We screen 13 crystals of three elements for a band gap of 1.41 eV, allowing 0.10 eV, with sequential PBE+D3(BJ) calculations in GPAW. A preceding relaxation with PBE provides the crystal structures used here.

The candidates and their known mean atomic mass are as follows.

```json
[
  {"candidate": "CaZnCd", "structure": "Ima2", "mean atomic mass (u)": 72.62},
  {"candidate": "Mg5ZnO6", "structure": "C2/m", "mean atomic mass (u)": 23.57},
  {"candidate": "Li6Br3N", "structure": "I4/m", "mean atomic mass (u)": 29.54},
  {"candidate": "Al3GaO6", "structure": "Cm", "mean atomic mass (u)": 24.67},
  {"candidate": "Zn7HgS8", "structure": "Pm", "mean atomic mass (u)": 57.17},
  {"candidate": "AlGaS3", "structure": "R-3", "mean atomic mass (u)": 38.58},
  {"candidate": "Si3GeO8", "structure": "C2/m", "mean atomic mass (u)": 23.74},
  {"candidate": "ZnSiO3", "structure": "R-3", "mean atomic mass (u)": 28.29},
  {"candidate": "KLaBr4", "structure": "R-3m", "mean atomic mass (u)": 82.94},
  {"candidate": "Al7CCl12", "structure": "R-3", "mean atomic mass (u)": 31.31},
  {"candidate": "Te2SeO9", "structure": "P-3m1", "mean atomic mass (u)": 39.85},
  {"candidate": "In2SeS", "structure": "Pmn2_1", "mean atomic mass (u)": 85.17},
  {"candidate": "GaAgO2", "structure": "P6_3/mmc", "mean atomic mass (u)": 52.40}
]
```

The choice of candidates follows a trend seen in earlier results for crystals of three elements. In these, a higher mean atomic mass usually comes with a smaller band gap. The first candidate is Mg5ZnO6, whose band gap comes out at 3.41 eV. This is too high, so we turn to a crystal with a higher mean atomic mass: Zn7HgS8, with a mean atomic mass of 57.17 u, gives 1.40 eV. The value matches the target of 1.41 eV within the tolerance, so this crystal ends the search after two runs.